Using SIESTA 5.4.2 with PBE, candidates from 11 crystals of space group Amm2 are calculated one by one until the net spin moment per atom matches 1.173 μB within 0.040 μB. Structures were not relaxed with the method used here but earlier, with PBEsol. Before starting, look at the density of states near the Fermi level of the candidates, which earlier calculations provide:

| candidate | DOS within 0.2 eV of the Fermi level (states/eV per atom) |
|---|---|
| In2Co3Ni | 1.33 |
| Nb2CrWN4 | 0.36 |
| Co3NiSi2 | 0.91 |
| Al2Co3Ni | 0.91 |
| Co5Ru | 1.12 |
| VMnB2 | 0.64 |
| Co3PtSi4 | 0.57 |
| Fe2Ni2Pd3Pt | 0.74 |
| Fe4Co2NiPt | 0.81 |
| FeNi3B4 | 0.39 |
| Co2Pd4Si3 | 0.58 |

For crystals of space group Amm2, the density of states near the Fermi level and the net spin moment per atom mostly rise together in earlier results, with a higher density of states near the Fermi level going with a larger net spin moment per atom. The choice below follows this.

1. The search begins with VMnB2, whose net spin moment per atom is 0.364 μB.
2. With the value below the target, Co5Ru is chosen for its higher density of states near the Fermi level of 1.12 states/eV per atom. It yields 1.166 μB.

At 1.166 μB, Co5Ru meets the target, and the search ends after two runs.